Here the target is a density of 8.553 g/cm³ for Zr2HfNb2C2N3 (Imm2), within 0.005 g/cm³, and the quantity we vary is the strain along [100] under uniaxial stress. Calculations are done with MACE-MPA-0 in MACE 0.3.16. Keep in mind that calculations are available only at 0, +0.8, +1.6 and +2.4 %, so the answer has to be one of these settings.

Starting at +0.8 %, we find 8.525 g/cm³.

So far the result is too low. Recall that stretching a crystal usually lowers its density. Following that, we try 0 % next and obtain 8.556 g/cm³.

That is within the tolerance, which ends the search after two runs.

Interpolated between the runs we made, the setting for exactly 8.553 g/cm³ is about +0.077 %.